The question is at which shear strain between [0001] and [11-20] the maximum zone-centre phonon frequency without LO shift of Ge (P6_3/mmc) reaches 333.4 cm⁻¹, within 0.4 cm⁻¹. I answer it with Tersoff calculations in LAMMPS. I can run the calculation at 0, +1.5, +3 and +4.5 % and at no other setting.

At +3 % the result is 336.3 cm⁻¹.
The result lies above the target. To see which way the value moves, I made a second run at 0 %. It comes out at 329.8 cm⁻¹.
The straight line through the last two results meets the target at about +1.7 %. At +1.5 %, the closest setting, the result is 333.3 cm⁻¹.
That is within tolerance, so I stopped there.